Which of these 9 crystals of space group Pm-3m has a maximum atomic spin moment of 2.05 μB, within 0.10 μB? The maximum atomic spin moment is calculated for one candidate at a time with PBE in VASP. Here is the mean nearest-neighbour distance of each candidate, from earlier calculations.

```
candidate    mean nearest-neighbour distance (Å)
ZnCo3C                                    2.0212
Gd3InC                                    2.6960
Mn3GaN                                    2.0425
Mg3MnNi8Sn4                               2.6286
MgMn3Ni8Sn4                               2.6097
CoNi3Pt8                                  2.4970
Mn3GaC                                    2.0623
Mn3InC                                    2.1346
Mn3AlC                                    2.0574
```

For crystals of space group Pm-3m, the mean nearest-neighbour distance and the maximum atomic spin moment have mostly risen together in earlier results. So we pick candidates with that in mind. The search opens with Mg3MnNi8Sn4, whose maximum atomic spin moment is 3.51 μB. That is too high, so next is a crystal with a smaller mean nearest-neighbour distance. This is CoNi3Pt8, at 2.4970 Å, and it gives 2.05 μB. This is the crystal we were looking for, so the search stops here.